We search for the biaxial strain in the (11-20) plane that brings the density of InGaZnO4 (R3m) to 6.56 g/cm³ within 0.01 g/cm³, using PBEsol in Quantum ESPRESSO. Runs are available at -3, -2, -1 and 0 % and at no other setting.

The search begins at 0 %, which gives 6.39 g/cm³.

The value so far is too low. Since stretching a crystal usually lowers its density, the search moves to -2 %, which gives 6.51 g/cm³.

From the last two runs, a linear estimate puts the target at about -2.8 %. The run at -3 %, the nearest available setting, returns 6.56 g/cm³.

This is within the tolerance, so the search ends.

The table that follows summarizes the runs above, ordered as we make them.

| strain (%) | density (g/cm³) |
|---|---|
| 0 | 6.39 |
| -2 | 6.51 |
| -3 | 6.56 |